Finding a crystal with the right electron affinity among films that contain arsenic

Which of these 11 films that contain arsenic has an electron affinity of 4.246 eV, give or take 0.040 eV? We go through them one by one, computing the electron affinity with PBE in GPAW 26.7.0. Here is the mean nearest-neighbour distance for each candidate, taken from earlier calculations:

| candidate | crystal structure | film | mean nearest-neighbour distance (Å) |
|---|---|---|---|
| CaZn2As2(11-20) | P-3m1 | 6.3 Å | 2.590 |
| Al5B5As8P2(11-20) | – | 9 Å, P at the surface | 2.144 |
| TlAs(110) | zinc blende | 6.7 Å | 2.732 |
| AlIn2Sb2As(11-20) | P3m1 | 4.5 Å | 2.645 |
| Al2Ga2InAs5(010) | Cm | 8.2 Å | 2.488 |
| In4SbAsP2(11-20) | – | 9 Å, As at the surface | 2.627 |
| GaB2As3(100) | Imm2 | 5.4 Å | 2.139 |
| CaAl2GaAs(11-20) | P3m1 | 8.5 Å | 2.657 |
| Al2GaAsP2(010) | Imm2 | 11.7 Å | 2.385 |
| Na3AsS4(001) | P-42_1c | 18.0 Å | 2.458 |
| In3SbAsP(010) | Cm | 8.9 Å | 2.626 |

We lean on earlier results for films that contain arsenic here, which show that those with a larger mean nearest-neighbour distance mostly have a smaller electron affinity. We start with In4SbAsP2(11-20), and its electron affinity comes out as 4.160 eV. Since that is too low, CaZn2As2(11-20), with a smaller mean nearest-neighbour distance of 2.590 Å, is next. Result: 3.624 eV. The rule of thumb let us down with CaZn2As2(11-20), whose result moved away from the target. The mean nearest-neighbour distance is only part of the picture, and we continue. We're below the target, so we pick Al2GaAsP2(010), whose mean nearest-neighbour distance of 2.385 Å is smaller. That gives 4.230 eV. So this is the crystal we were looking for.